Here is how I found the biaxial strain in the (11-20) plane at which Al3NiPt (P3m1) has a density of 7.40 g/cm³, to within 0.01 g/cm³. All runs were done with PET-OMat-S in UPET. Bear in mind that the calculations can be set up at -1.5, -1, -0.5 and 0 % and at no other settings.

My starting point was 0 %, and the result there was 7.36 g/cm³.
Since the value was too low and stretching a crystal usually lowers its density, the sensible next step was -1 %. It gave 7.45 g/cm³.
On a straight line through the previous two points the target falls at about -0.44 %. Taking the nearest setting, -0.5 %, gave 7.41 g/cm³.
Since this lies within the tolerance, the search was complete after three runs.